## A search for minimum direct gap among films that contain mercury

The aim is to find, among 14 films that contain mercury, one with a minimum direct gap of 0.685 eV, give or take 0.060 eV. Candidates are calculated one by one with PBE in Quantum ESPRESSO 7.5.

For every candidate, earlier calculations provide the mean nearest-neighbour distance, listed below.

| candidate | crystal structure | film | mean nearest-neighbour distance (Å) |
|---|---|---|---|
| ZnCd2Hg2Te5(11-20) | R3m | 4.6 Å | 2.738 |
| Cd5HgS6(010) | Cm | 6.3 Å | 2.513 |
| HgSe(110) | zinc blende | 11.1 Å | 2.659 |
| CdHgSeS(11-20) | R3m | 6.5 Å | 2.557 |
| HgTe(110) | zinc blende | 7.1 Å | 2.833 |
| ZnHg4Se5(11-20) | R3m | 8.7 Å | 2.575 |
| Cs2HgO2(110) | I4/mmm | 12.8 Å | 2.342 |
| Hg5Te2Se2S(11-20) | R3m | 4.5 Å | 2.630 |
| HgGeAsN(11-20) | P3m1 | 3.9 Å | 2.014 |
| Hg5Te3Se2(100) | C2 | 20.5 Å | 2.692 |
| AlInHgO4(11-20) | R3m | 5.0 Å | 1.877 |
| CdHgS2(11-20) | – | 8 Å, S at the surface | 2.508 |
| Hg2PBr(11-20) | R3m | 8.7 Å | 2.478 |
| ZnHgSe2(11-20) | P3m1 | 8.5 Å | 2.492 |

Among films that contain mercury, a larger mean nearest-neighbour distance has mostly gone with a smaller minimum direct gap in earlier results. That is used here to pick candidates.

The search opens with Cs2HgO2(110), and the result is 2.111 eV.

Above target. Next is HgTe(110), chosen for its larger mean nearest-neighbour distance (2.833 Å), and it gives 0.688 eV.

This crystal meets the target, so the search is done.